The aim here is to find the biaxial strain in the (001) plane at which ZrTiO4 (P2/c) has a band gap of 2.926 eV to within 0.020 eV. We address this with PBE in CP2K 2026.2. The crystal structures had been relaxed with PBEsol before these calculations. Runs are available at -2.4, -1.2, 0, +1.2 and +2.4 % and at no other settings.

At 0 %, the starting point, the result is 2.784 eV. This is too low, and a single run does not tell us which way to go, so we made a second run at -1.2 %. It gives 2.921 eV. This is within the tolerance of the target value, so the search ends here after two runs.